# Which share of N replaced by P gives the wanted Young's modulus for WN2 (P-6m2)

The Young's modulus of WN2 (P-6m2) should come to 541.9 GPa, within 20.0 GPa. I search over the share of N replaced by P, with PET-OMat-S in UPET. I can only run the calculation at 0, 25, 50, 75 and 100 %.

The first run, at 75 %, gives 221.6 GPa. Too low, direction unknown. I try 25 % and get 387.6 GPa. Closer, not there yet. I continue to 0 % and get 533.8 GPa. That meets the target of 541.9 GPa, and I end the search.

The table lists every run so far, in the order of execution.

| share replaced (%) | Young's modulus (GPa) |
|---|---|
| 75 | 221.6 |
| 25 | 387.6 |
| 0 | 533.8 |